# Finding the share of Al replaced by In at which AlN (wurtzite) reaches a target density

We look for the share of Al replaced by In that brings the density of AlN (wurtzite) to 3.206 g/cm³ (tolerance 0.200 g/cm³), using PBE in VASP 6.6.1. Runs are possible only at 0, 25, 50, 75 and 100 %.

The first run, at 75 %, gives 6.044 g/cm³. This exceeds the target, but one result cannot say which way to move. A second run at 100 % gives 6.647 g/cm³. The last step went the wrong way, so the next run lies on the other side, at 50 %. It gives 5.317 g/cm³. The last step went the right way but not far enough, so the next run goes on to 25 %. It gives 4.391 g/cm³. The direction is right, but the step is too short. At 0 %, the value becomes 3.201 g/cm³. This lies within the tolerance, so the search ends after five runs.

Here are the runs, listed in the order in which they were carried out.

| share replaced (%) | density (g/cm³) |
|---|---|
| 75 | 6.044 |
| 100 | 6.647 |
| 50 | 5.317 |
| 25 | 4.391 |
| 0 | 3.201 |